Screening crystals of space group R3c by Young's modulus

Using PBEsol in the unnamed code, we calculate the Young's modulus of candidates from a set of 10 crystals of space group R3c, one at a time, until one lies within 4 GPa of 218 GPa. From earlier calculations we already know the formation energy of every candidate. The values are collected here:

```
candidate  formation energy (eV/atom)
InBiS3                         -0.468
ScAlO3                         -3.323
ScInO3                         -2.593
ZnSnO3                         -1.601
CrSbO3                         -1.558
GaInO3                         -1.754
ScGaO3                         -2.737
TiCrO3                         -2.477
AlInO3                         -2.320
MgTiO3                         -3.017
```

We can use a trend from earlier results here. For crystals of space group R3c, those with a higher formation energy mostly have a lower Young's modulus.

The search begins with TiCrO3. Its Young's modulus is 183 GPa. We are below the target. The next crystal, MgTiO3, has a lower formation energy (-3.017 eV/atom) and gives 216 GPa. This crystal meets the target of 218 GPa within the tolerance, so we stop after two runs.